For ZrNbN2 (P4/mmm), the goal is a Fermi velocity of 8.075 ×10⁵ m/s within 0.005 ×10⁵ m/s, and PBE calculations in the unnamed code are used to find the strain along [110] under uniaxial stress that achieves it. Runs were possible at -3, -2, -1 and 0 % and at no other settings, which limits the question to these points.

Starting at 0 %, the calculation returns 8.183 ×10⁵ m/s. With the first run at a limit of the range and its value too high, the search could move in one direction only. It turned next to -1 %, and the result was 8.181 ×10⁵ m/s. The direction was right, the distance not yet sufficient, so the next run at -3 % gives 8.077 ×10⁵ m/s. The result falls within the tolerance, which ends the search after three runs.